## The strain along [0001] under uniaxial stress needed for a target band gap in LaAlO3 (R-3c)

We want the strain along [0001] under uniaxial stress at which LaAlO3 (R-3c) has a band gap of 5.460 eV, to within 0.006 eV. To find it we run HSE06+D3(BJ) in VASP 6.6.1 at several settings. Keep in mind that the geometries were taken from a PBEsol relaxation done beforehand. Runs are possible only at 0, +1, +2 and +3 %.

We start at 0 % and get 5.543 eV. Because the first run already used an extreme setting and its value was too high, the search can only move in one direction. We tried +1 % next, which gives 5.503 eV. The linear estimate from the two latest results is about +2.1 %. At +2 %, the nearest available setting, the result is 5.460 eV. That is close enough to 5.460 eV to count, so the search ends after three runs.